Using SevenNet-l3i5 in SevenNet, we calculate the formation energy of 9 crystals of space group R3m one at a time until one reaches -2.39 eV/atom, within 0.08 eV/atom. Earlier calculations provide the mean nearest-neighbour distance for each of the candidates, which we collect in the table below.

| candidate | mean nearest-neighbour distance (Å) |
|---|---|
| RbS3Cl | 2.53 |
| Ti2SiN | 2.23 |
| Zn2Hg2TeSe2S | 2.54 |
| KNbO3 | 2.09 |
| Zn3Cd2Se2S3 | 2.44 |
| In2SbP | 2.67 |
| V2CoNiSi8 | 2.36 |
| ZrTiPb2O6 | 2.07 |
| HfTi3MoN5 | 2.14 |

Among crystals of space group R3m, a larger mean nearest-neighbour distance has mostly gone together with a higher formation energy in earlier results. This trend, which we apply only within crystals of space group R3m, guides our choice.

The search starts with In2SbP, for which the result is -0.13 eV/atom. The value is too high. A smaller mean nearest-neighbour distance should help, so we take HfTi3MoN5, whose mean nearest-neighbour distance is 2.14 Å, and obtain -1.42 eV/atom. That is too high, so the next candidate should have a smaller mean nearest-neighbour distance: ZrTiPb2O6, with 2.07 Å, which gives -2.36 eV/atom. This is the crystal we were looking for, so the search ends here after three runs.